Which of the crystals that contain aluminium has the wanted estimated Vickers hardness

So here's the problem: of 11 crystals that contain aluminium, which one has an estimated Vickers hardness of 11.08 GPa, to within 0.40 GPa? We'll compute the estimated Vickers hardness one candidate at a time, with r2SCAN in the unnamed code. So before starting, here is the formation energy of each candidate, as found in earlier calculations.

| candidate | formation energy (eV/atom) |
|---|---|
| AlAs (Pa-3) | -0.457 |
| Al3Ga2InP6 (P31m) | -0.600 |
| GaAlN2 (Pmn2_1) | -1.140 |
| Al2SbAs (P-4m2) | -0.414 |
| AlIn3P3N (P3m1) | -0.272 |
| Al3Ga2InAs6 (P31m) | -0.521 |
| Al2SbAs (P3m1) | -0.399 |
| Al3GaIn2N6 (P31m) | -0.876 |
| AlGaInN3 (Cm) | -0.751 |
| AlGa2In3As6 (P31m) | -0.413 |
| GaAlP2 (P3m1) | -0.627 |

For crystals that contain aluminium, the formation energy and the estimated Vickers hardness have mostly moved in opposite directions in earlier results: a higher formation energy, a lower estimated Vickers hardness. That tells us where to look next.

First we calculate AlGaInN3. The result is 14.29 GPa. The result is above the target, so we pick a crystal with a higher formation energy, namely Al3Ga2InAs6 at -0.521 eV/atom, and get 6.29 GPa. If we draw a straight line through the last two points, the target sits at a formation energy near -0.659 eV/atom. The closest remaining candidate is GaAlP2, at -0.627 eV/atom, which gives 8.03 GPa. We've now done three runs, and it's worth stepping back. The pattern in the results, together with the search rule, points to a formation energy between -0.751 eV/atom and -0.627 eV/atom. When we check the candidates we haven't run yet, none of them has a value there. So we stop here without a match, and the closest result remains 8.03 GPa for GaAlP2.